At which share of Cd replaced by Zn does the density of Cd2TeSe (P-4m2) reach 5.606 g/cm³, within 0.001 g/cm³? r2SCAN calculations in the unnamed plane-wave code are used to find out. Runs are available only at 0, 25, 50, 75 and 100 %.

We begin at 50 % and obtain 5.572 g/cm³. Since the result lies below the target and the direction of change is not yet known, a second run follows at 25 %: 5.603 g/cm³.

The step helped but did not suffice. At 0 %, further along, the result is 5.606 g/cm³. The value falls inside the tolerance, and the search ends here.